This record covers a search among 13 films with (010) faces for a minimum direct gap of 2.44 eV within 0.07 eV. The minimum direct gap of each candidate was calculated individually, using PBEsol in VASP 6.6.1.

The mean nearest-neighbour distance of each candidate was already known from earlier calculations and is listed below.

| candidate | crystal structure | film | mean nearest-neighbour distance (Å) |
|---|---|---|---|
| HfGeO4(010) | Cmmm | 13.3 Å | 1.92 |
| MgCd2C3N6(010) | C2/m | 15.5 Å | 1.49 |
| Ge2BiSbTe5(010) | Cm | 6.1 Å | 2.76 |
| Hg4TeSeS2(010) | Cm | 8.6 Å | 2.54 |
| Sc3In2N5(010) | Immm | 4.5 Å | 2.18 |
| SrSnO2(010) | P2_1/m | 8.9 Å | 2.14 |
| Al2InAs2P(010) | Cm | 8.1 Å | 2.41 |
| Sr2CN2Cl2(010) | C2/m | 8.5 Å | 2.07 |
| Li3AlGa2O6(010) | C2/m | 4.3 Å | 1.88 |
| ZnHg2Te2S(010) | Imm2 | 8.8 Å | 2.56 |
| Hg2SeS(010) | Cm | 8.5 Å | 2.52 |
| Al2GaInN4(010) | Cm | 6.5 Å | 1.88 |
| Cd2SnO4(010) | Pbam | 5.0 Å | 2.09 |

Earlier results for films with (010) faces showed that those with a larger mean nearest-neighbour distance mostly had a smaller minimum direct gap. This trend was used to choose the next candidate.

The first candidate was Al2GaInN4(010), with a minimum direct gap of 1.61 eV.

To bring the value up, a smaller mean nearest-neighbour distance was needed. MgCd2C3N6(010), at 1.49 Å, was calculated and returned 2.43 eV.

The calculation for MgCd2C3N6(010) gave 2.43 eV, which met the target of 2.44 eV. In total, two runs were needed.